It is to be determined at which thickness of a film with (111) faces the surface energy of TiAl3 (Cu3Au type) reaches 1.17 J/m², within 0.01 J/m². This is answered by calculations with r2SCAN in GPAW 26.7.0. Runs are possible at the following settings only: 4.6, 6.8, 9.1 and 11.4 Å.

The first run is made at 4.6 Å and gives 1.36 J/m².

Because the first run was placed at the end of the available range and its value was too high, the search is restricted to the settings on one side. The next run uses 9.1 Å, and 1.09 J/m² is obtained.

Since the results at 4.6 Å and 9.1 Å bracket the target, a run at 6.8 Å is carried out next and yields 1.17 J/m².

This result is accepted as within the tolerance, and the search is concluded.